Exercise: at which biaxial strain in the (001) plane does the in-plane stress of Mg2ZnCl6 (C2/m) reach 0.8 GPa, within 0.2 GPa? We answer this with calculations using MACE-MPA-0+D3(BJ) in MACE. Calculations are available only at -2, -1, +1 and +2 %.

The first setting is −2 %. The value there is −2.1 GPa. The value so far is too low. We know that more stretching needs more tensile stress. So the next setting is +1 %, on the side this points to. It gives 0.9 GPa. This value is close enough to the target of 0.8 GPa. The search stops here.